Finding the pressure at which TiReSe4 (P-6m2) reaches a target lattice parameter c

The lattice parameter c of TiReSe4 (P-6m2) depends on the pressure. Using PBE+D3(BJ) in VASP, we search for the setting that brings it to 12.0516 Å, within 0.0100 Å. Calculations can be carried out only at the following settings: 0, 0.5, 1, 1.5 and 2 GPa.

The run at 0 GPa serves as a starting point and gives 12.1692 Å.

It is known that pressure usually shortens the lattice parameters. With the present value too high, the search therefore continues with 1 GPa, and the result is 12.0454 Å.

With this value the target of 12.0516 Å is met within the tolerance, and the search is finished.